Sequential r2SCAN calculations in the unnamed plane-wave code are used to identify, among 10 crystals of space group Amm2, a crystal with a formation energy of -0.508 eV/atom within 0.100 eV/atom.

For each candidate, the mean nearest-neighbour distance is available from earlier calculations and is given in the table below.

```
candidate   mean nearest-neighbour distance (Å)
KLaHf2O6                                 2.1911
NbInPb2O6                                2.0333
Cu2AuSn                                  2.6719
Al4SbAs3                                 2.4864
YBi3Se2O4                                2.4646
KLaTi2O6                                 2.0821
W2SiGe3                                  2.6425
Zn7CuO8                                  1.9611
ZrTi2NbSi8                               2.5147
RbKBa5Sr                                 4.4835
```

Earlier results for crystals of space group Amm2 show that a larger mean nearest-neighbour distance mostly accompanies a higher formation energy. This trend guides the choice of candidates.

Starting with YBi3Se2O4, the formation energy is -1.631 eV/atom. The last value lies below the target. Moving to a larger mean nearest-neighbour distance, Cu2AuSn (2.6719 Å) is calculated, and 0.039 eV/atom is obtained. Linear estimate: mean nearest-neighbour distance of about 2.6040 Å. Among the remaining candidates, W2SiGe3 (2.6425 Å) is nearest and yields 0.039 eV/atom. Since the result is too high, the next candidate has a smaller mean nearest-neighbour distance. Al4SbAs3, with 2.4864 Å, gives -0.505 eV/atom. This crystal meets the criterion. The search ends after four runs.